**Electronic permittivity of Al3As2P (P3m1) as a function of biaxial strain in the (0001) plane**

Calculations in VASP with PBEsol are used here. They should find the biaxial strain in the (0001) plane at which Al3As2P (P3m1) reaches an electronic permittivity of 9.10, within 0.01. We may pick from -2.4, -1.2, 0, +1.2 and +2.4 %. No other setting can be run.

We start at -2.4 %. The result is 9.04. At the end of the range, the first run gave a value that is too low. That leaves settings on one side only. Next is 0 %, which gives 9.12.

Between -2.4 % and 0 % the target is crossed. So the next run is at -1.2 %. It gives 9.06. No setting meets the tolerance. The target of 9.10 lies between the results for -1.2 % and 0 %, which are neighbours. Neither is close enough. The closest is 0 %, with 9.12. A straight line between the two results reaches the target at about -0.4 %.